The aim is to find a crystal among 13 lutetium-doped crystals that contain oxygen whose change in volume per atom is 1.20 %, accurate to 0.20 %. Candidates are run one at a time with PBEsol in VASP. We already have the distances to the site's neighbours of all the candidates from earlier work:

| candidate | crystal structure | defect | mean distance to neighbours (Å) |
|---|---|---|---|
| BaO2 | I4/mmm | Lu-doped, cell of 24 atoms | 2.525 |
| ScAl3O6 | R3 | Lu-doped, cell of 40 atoms | 2.200 |
| Sr2NiTeO6 | I4/m | Lu-doped, cell of 30 atoms | 2.489 |
| La2YAlO6 | R-3 | Lu-doped, cell of 40 atoms | 2.177 |
| MgO | rock salt | Lu-doped, cell of 54 atoms | 2.181 |
| SrO | rock salt | Lu-doped, cell of 32 atoms | 2.323 |
| Sc2Si2O7 | C2/m | Lu-doped, cell of 33 atoms | 2.225 |
| NaScO2 | I4_1/amd | Lu-doped, cell of 32 atoms | 2.236 |
| La2TaNbO8 | P2 | Lu-doped, cell of 24 atoms | 2.380 |
| LaCeO2 | R-3m | Lu-doped, cell of 28 atoms | 2.328 |
| Zr3GeO8 | I-42m | Lu-doped, cell of 24 atoms | 2.162 |
| Al2O3 | R-3c | Lu-doped, cell of 40 atoms | 2.147 |
| YNbO4 | P2/c | Lu-doped, cell of 24 atoms | 2.304 |

In earlier work on lutetium-doped crystals that contain oxygen, the change in volume per atom has generally been smaller where the distance to the site's neighbours is larger, so we pick candidates with that in mind. We start with Lu-doped SrO, which gives −2.18 %. This is below the target, so we move to a crystal with a smaller distance to the site's neighbours, namely Lu-doped Al2O3 (2.147 Å), which gives 3.41 %. The last two results, taken on a straight line, reach the target at a distance to the site's neighbours of approximately 2.217 Å. The candidate closest to this value is Lu-doped Sc2Si2O7 (2.225 Å), for which the result is 1.29 %. That makes this the crystal we were after, and the search is complete.